# Finding the biaxial strain in the (001) plane that gives Hf2AlNi2 (P4/mbm) a chosen mean nearest-neighbour distance

At which biaxial strain in the (001) plane does the mean nearest-neighbour distance of Hf2AlNi2 (P4/mbm) come to 2.5634 Å, within 0.0020 Å? We determine this with PET-MAD-S 1.6 in UPET. Only the settings -0.8, 0, +0.8 and +1.6 % are open to calculation.

At +1.6 %, the first run yields 2.6047 Å. So far the result is too high, and stretching a crystal usually moves its atoms apart. The search therefore continues with 0 % and obtains 2.5756 Å. A straight line through the two latest results crosses the target near -0.67 %. We therefore calculate at -0.8 %, the nearest setting, and get 2.5629 Å. The value falls within the tolerance, and the search concludes here.